The task: find the share of S replaced by Se that gives Mg2TeS (P-6m2) a lattice parameter c of 6.66 Å, within 0.01 Å. We use PET-OMAD-S in UPET 0.3.1. The available runs use 0, 33.3, 66.7 and 100 %, and nothing lies in between.

Starting at 66.7 %, we find 6.64 Å. We need a second point, because the value is too low and one run does not show the way. At 33.3 % we get 6.62 Å. This moves away from the target. We therefore turn to the other side and try 100 %, which yields 6.66 Å. With this value inside the tolerance, no further run is needed.